Among 14 crystals of space group P-43m, one with a minimum optical phonon frequency of 199 cm⁻¹, within 8 cm⁻¹, is sought. Candidates are calculated one at a time with PET-OMat-S in UPET.

Earlier calculations supply the following values of bulk modulus:

```
candidate,bulk modulus (GPa)
Mg4Se3S,46.7
Zn3Cu3P4,88.5
Cd4TeSe3,41.2
Ge3C5,201.5
Mg4OsN4,127.7
Ca4GeBr4,25.8
Mg4MnN4,113.6
Mn4SnN4,108.5
Si3Sb4,43.5
Zn4TeSe3,51.4
Y3GaN4,109.8
GaAl3N4,186.0
Si4GeC3,155.2
Mg3Cu3Sb4,50.8
```

For crystals of space group P-43m, earlier results link a higher bulk modulus to a higher minimum optical phonon frequency in most cases, which guides the choice of candidate.

First comes Mn4SnN4, which gives 67 cm⁻¹.

That is too low, so a crystal with a higher bulk modulus comes next: Ge3C5, with 201.5 GPa. It gives 241 cm⁻¹.

Linear estimate from the last two results: a bulk modulus of about 179.1 GPa. Next is GaAl3N4, nearest at 186.0 GPa, giving 240 cm⁻¹.

This is above the target. A candidate with a lower bulk modulus should help, and Si4GeC3 has one, at 155.2 GPa. Its result is 202 cm⁻¹.

Being close enough to 199 cm⁻¹, this crystal ends the search.